For CrFeCN (P3m1), I look for the biaxial strain in the (0001) plane that brings the maximum atomic spin moment to 1.27 μB, with a tolerance of 0.02 μB. Each run is a PBE calculation in GPAW. For this question, I am limited to -2.4, -1.6, -0.8 and 0 %.

I start with a run at -1.6 % and obtain 1.07 μB. The value so far is too low, but I do not yet know which way to go. A second run at -0.8 % gives 1.28 μB. With 1.28 μB at -0.8 %, the target of 1.27 μB is met after two runs.